Here the task is to pick, out of 9 crystals that contain palladium, one whose maximum atomic spin moment is 4.64 μB, within 0.20 μB. Each candidate is run separately with PBE+U in VASP.

Here is the volume per atom for each candidate, taken from earlier calculations:

<table>
<tr><th>candidate</th><th>volume per atom (Å³)</th></tr>
<tr><td>MnPd2O4 (I4_1/amd)</td><td>12.48</td></tr>
<tr><td>Ba2NiPdF9 (P2_1)</td><td>15.44</td></tr>
<tr><td>Gd2Pd2Bi (P4/mbm)</td><td>23.79</td></tr>
<tr><td>Cs4MnPd3F12 (R-3m)</td><td>18.57</td></tr>
<tr><td>EuPdSi3 (Cmmm)</td><td>19.40</td></tr>
<tr><td>Mn3PdO7 (P2_1/m)</td><td>11.10</td></tr>
<tr><td>NaCrPdF6 (P4_2nm)</td><td>13.55</td></tr>
<tr><td>Eu2Pd5Sn4 (Cmce)</td><td>23.49</td></tr>
<tr><td>Gd3Pd4As4 (Pmmm)</td><td>20.13</td></tr>
</table>

Going by earlier results for crystals that contain palladium, those with a larger volume per atom mostly have a larger maximum atomic spin moment. This guides which one to try.

The first candidate is Mn3PdO7, and its maximum atomic spin moment comes out as 3.40 μB. With the last result too low, NaCrPdF6 follows (volume per atom 13.55 Å³, which is larger), and it gives 2.88 μB. Against expectation, NaCrPdF6 lands further from the target, which shows that volume per atom isn't the only factor. Since the result is below the target, I picked Cs4MnPd3F12, with a larger volume per atom of 18.57 Å³, and got 4.53 μB. Close enough: this is the crystal that was wanted.